The task is to find, among 8 crystals of space group P-4m2, one whose volume per atom is 28.340 Å³ to within 0.200 Å³. Each candidate is calculated in turn with LDA in GPAW.

Here are the candidates together with their known mean atomic mass.

| candidate | mean atomic mass (u) |
|---|---|
| Zn2TeS | 72.6 |
| GaAlSb2 | 85.1 |
| Hg2TeS | 140.2 |
| AlGa2InAs4 | 72.6 |
| Al3GaSb4 | 79.7 |
| InBN2 | 38.4 |
| Cd2TeS | 96.1 |
| InCuTe2 | 108.4 |

The search is guided by a trend seen in earlier results for crystals of space group P-4m2, where a higher mean atomic mass mostly goes with a larger volume per atom. Our first calculation is for Cd2TeS, with a result of 27.933 Å³. We fell short, so next comes InCuTe2, whose mean atomic mass of 108.4 u is higher. Its result is 28.448 Å³. This crystal meets the target of 28.340 Å³ within the tolerance, so it is the one we were looking for. The search took two runs.